## Adjusting strain along [100] under uniaxial stress in MoSi2 (I4/mmm) until the electron mean free path at 300 K matches the target

Question for this entry: at which strain along [100] under uniaxial stress does the electron mean free path at 300 K of MoSi2 (I4/mmm) come to 37.76 nm (within 0.06 nm)? I answer it with PBEsol runs in the unnamed plane-wave code. My runs have to be done at one of 0, +0.75, +1.5 and +2.25 %.

I started at 0 % and got 37.95 nm.

My starting point was already at the end of the range, and the result there was too high. That leaves only one direction to go, so the next run was +1.5 %, which gave 37.30 nm.

By a straight line through the last two results, the target lies at about +0.44 %. I ran the nearest setting, +0.75 %, and got 37.75 nm.

Good enough: the result is within tolerance, and I made three runs in total.